There are 11 candidates, all crystals that contain oxygen. The goal is a density of 7.19 g/cm³, with a tolerance of 0.10 g/cm³. Calculations use LDA in GPAW 26.7.0, one crystal at a time.

The table below gives the known mean atomic mass of each candidate.

```
candidate,structure,mean atomic mass (u)
SrHfO3,I4/mcm,63
AlCuO2,R-3m,31
LiGaO2,P4/mmm,27
SnSiO4,I4_1md,35
Sc2AsPO8,I-4m2,27
HfSiGePbO8,P-1,51
HfTiO4,P-4m2,48
Zr2HfTiO8,Pmm2,45
Ba2TaAsO6,Fm-3m,63
Mg2CdO3,P-3m1,35
TaNbW2O8,Cmmm,64
```

Earlier results for crystals that contain oxygen show a trend. Those with a higher mean atomic mass mostly have a higher density. This guides the choice.

Candidate one is Mg2CdO3. Result: 5.69 g/cm³.

This undershoots. The search turns to HfTiO4, whose mean atomic mass is higher at 48 u. The result is 8.05 g/cm³.

Fitting a straight line to the last two points gives a mean atomic mass of about 43 u. Zr2HfTiO8, at 45 u, is the nearest match left. It yields 7.16 g/cm³.

The result matches 7.19 g/cm³. This crystal is the answer.